Sought: the pressure at which the effective hole mass of SrSnBr4 (P4/nmm) reaches 0.929 mₑ, within 0.006 mₑ. This is answered by calculations with optB88-vdW in SIESTA 5.4.2. Calculations are possible at 0, 1, 2, 3 and 4 GPa and at no other setting.

The search begins at 3 GPa, which gives 0.900 mₑ. The result falls short of the target. To learn the direction, a second run is made at 1 GPa. It gives 0.950 mₑ.

A straight line through the last two runs reaches the target at about 1.8 GPa. The nearest available setting, 2 GPa, gives 0.926 mₑ. The target is reached within the tolerance, and the search is stopped.